Calculations with rev-vdW-DF2 in VASP 6.6.1 are used to determine the biaxial strain in the (0001) plane at which the mean nearest-neighbour distance of Ge2As2Te5 (P-3m1) comes to 2.933 Å, within a tolerance of 0.002 Å. A run is possible at each of -1.6, -0.8, 0, +0.8 and +1.6 %, and these are the only settings we can use.

A first calculation at 0 % returns 2.915 Å. The result up to this point is too low. It is known that stretching a crystal usually moves its atoms apart, so the setting has to be shifted accordingly, and with +0.8 % the calculation gives 2.925 Å.

From the last two points, a straight line hits the target at about +1.44 %. Running at +1.6 %, as close as the settings allow, yields 2.934 Å. Since this is within the tolerance, no further runs are needed, and the search ends after three runs.